For LaYAl2O6 (R32), we look for the strain along [0001] under uniaxial stress at which the band gap comes to 4.494 eV, within 0.004 eV. Each run is a calculation with PBE in VASP 6.6.1. Calculations are available only at the following settings: -3, -2, -1 and 0 %.

The search begins at 0 %, where the result is 4.549 eV.

Since the first run already sat at one end of the range of settings and its value was too high, the remaining candidates all lie on one side of it. Of these, -2 % comes next, and it gives 4.495 eV.

The result lies within the tolerance, so no further runs are needed.